Finding the strain along [110] under uniaxial stress at which Zn2TeSe (P-4m2) reaches a target mean nearest-neighbour distance

To locate the strain along [110] under uniaxial stress at which Zn2TeSe (P-4m2) attains a mean nearest-neighbour distance of 2.560 Å within 0.001 Å, we performed PBE calculations in VASP 6.6.1 at several settings. Within the present set of calculations, the setting can take only the values -1, 0, +1 and +2 %, and values in between are not accessible.

The search opens with a run at 0 %, which gives 2.553 Å. As the current result is too low and stretching a crystal usually moves its atoms apart, the search continues on the side this indicates, with +1 %. That run gives 2.556 Å. Fitting a straight line to the last two results suggests a setting of about +2.3 %. The run at +2 %, which is closest to this estimate, gives 2.559 Å. This lies within the tolerance around the target of 2.560 Å, so the search ends here after three runs.

The complete sequence of runs, from the first to the last, is given in the following table.

| strain (%) | mean nearest-neighbour distance (Å) |
|---|---|
| 0 | 2.553 |
| 1 | 2.556 |
| 2 | 2.559 |